The volume per atom of CoGe (P2_13) is to reach 11.31 Å³, within 0.02 Å³, by a suitable choice of pressure. Calculations with LDA in VASP find it. Runs are possible only at 0, 2, 4, 6 and 8 GPa.

A first run at 4 GPa yields 11.51 Å³. So far the result is too high, and pressure lowers the volume per atom. This points to 6 GPa, which gives 11.41 Å³.

Drawing a straight line through the last two points puts the target near 8.0 GPa. We run the nearest setting, 8 GPa, and get 11.31 Å³. This matches 11.31 Å³ within the tolerance, which ends the search.